## A computational search of crystals of four elements for a specified effective hole mass

The effective hole mass is to be calculated, candidate by candidate, for 11 crystals of four elements until one matches 0.85 mₑ within 0.03 mₑ. All runs use optB88-vdW in VASP. The crystal structures were relaxed beforehand with PBE+D3(BJ).

Previous calculations provide the following values of minimum direct gap for the candidates:

```
candidate	structure	minimum direct gap (eV)
W2MoSe3S3	Cm	1.465
WMo2Se3S3	Cm	1.375
GaInSeS	P-6m2	0.533
WMoTe2Se2	Pm	1.126
AlCuI3Br	Cm	0.903
WMoSe2S2	P3m1	1.458
W3MoTe2Se6	Pmm2	0.943
ZrHfSeS3	Cm	0.623
ScCuI3Br	Cm	0.460
WMoSe2S2	P-6m2	0.698
Ga3InSe2S2	P3m1	0.755
```

Prior data on crystals of four elements link a larger minimum direct gap with a larger effective hole mass in most cases. This relation directs the search.

First, ZrHfSeS3 is calculated, yielding 0.55 mₑ. Since the value lies below the target, we choose W3MoTe2Se6, a crystal with a larger minimum direct gap (0.943 eV). It returns 1.00 mₑ. Drawing a straight line through the last two results suggests a minimum direct gap near 0.836 eV. The nearest remaining candidate is AlCuI3Br (0.903 eV), giving 0.87 mₑ. The search concludes with this crystal, which matches the target.